## Which of the crystals that contain potassium reaches the target band gap

Using G0W0@PBE in VASP, we calculate the band gap of 9 crystals that contain potassium one by one until one reaches 3.76 eV within 0.30 eV. The crystal structures stem from an earlier PBE relaxation.

Each candidate comes with a known mean atomic mass, listed below.

| candidate | structure | mean atomic mass (u) |
|---|---|---|
| RbKSn2O3 | R-3m | 58.57 |
| K4SnS4 | P-43m | 44.82 |
| KYS2 | R-3m | 48.03 |
| K2PH4N | Pm | 15.90 |
| KAuBr2 | P-3m1 | 98.97 |
| KCl | rock salt | 37.27 |
| KF | rock salt | 29.05 |
| KAsF6 | R-3 | 28.50 |
| K2TaNbO6 | P4mm | 44.80 |

The search draws on earlier results for crystals that contain potassium, in which the band gap is mostly smaller where the mean atomic mass is higher.

For KAsF6, the first candidate, we obtain a band gap of 9.72 eV. Too high. The next candidate, RbKSn2O3, has a higher mean atomic mass (58.57 u) and yields 2.04 eV. From a linear estimate, the target lies at a mean atomic mass of about 51.84 u. Among the candidates left, KYS2 is closest with 48.03 u, giving 3.85 eV. It is the crystal the search is after, so no further candidate is checked.